### Which of the crystals that contain nitrogen has the wanted basal-plane phonon-limited resistivity at 300 K

We now ask which of 13 crystals that contain nitrogen has a basal-plane phonon-limited resistivity at 300 K of 11.6 μΩ cm, within 2.0 μΩ cm. The basal-plane phonon-limited resistivity at 300 K is calculated with r2SCAN in the unnamed plane-wave code, one candidate at a time. From earlier calculations, the Drude plasma energy of each candidate is already known. The values are listed below.

```
candidate  structure  Drude plasma energy (eV)
Hf2N       CdI2 type                     4.186
Zr2HfN3        P-3m1                     8.238
HfNbN           P3m1                     2.813
Ti3C2N         P-3m1                     5.093
Ta3NbN2         P3m1                     6.074
NbVN2           P3m1                     3.205
TaNbCN           R3m                     6.972
TiVCN            R3m                     5.054
TaNb2CN2       P-6m2                     3.968
Ti3N2           R-3m                     2.751
LaZrN2          R-3m                     5.381
ZrTaVN3          P-6                     3.194
ScHfN2          R-3m                     6.772
```

Among crystals that contain nitrogen, a higher Drude plasma energy has mostly gone together with a lower basal-plane phonon-limited resistivity at 300 K in earlier results. This helps us decide which candidate to try next.

1. For ZrTaVN3, the first crystal we calculate, the basal-plane phonon-limited resistivity at 300 K is 62.0 μΩ cm.
2. This is too high, so we turn to a crystal with a higher Drude plasma energy: ScHfN2, whose Drude plasma energy is 6.772 eV. It gives 10.9 μΩ cm.

Since this falls within the tolerance, this crystal is the answer, found after two runs.